Selection among crystals of space group Cmmm by band gap

Here the aim was a band gap of 3.76 eV, within 0.20 eV, among 14 crystals of space group Cmmm. Each candidate was calculated in turn at the r2SCAN level in the unnamed code.

Below, the candidates are listed together with their volume per atom, taken from earlier calculations.

```
candidate  volume per atom (Å³)
Al3Ni5                     11.3
V2O5                       11.3
C                           5.8
Ca3MgF8                    12.5
CaCd3F8                    13.1
TiSi3                      14.1
SnSiO4                      9.8
Ti3SnO8                    10.8
Ba                         81.3
TiSi3O8                     8.4
TiSi                       14.4
MgW                        16.9
Ge                         18.7
Ca3CdF8                    13.3
```

In earlier results for crystals of space group Cmmm, those with a larger volume per atom were mostly found to have a smaller band gap, and the candidates were selected accordingly.

For SnSiO4, the first candidate, the calculated band gap is 3.02 eV.

The result falls short of the target. Moving to a smaller volume per atom, we calculated C (5.8 Å³) and obtained 3.70 eV.

The search among crystals stopped here, with the sought crystal identified after two runs.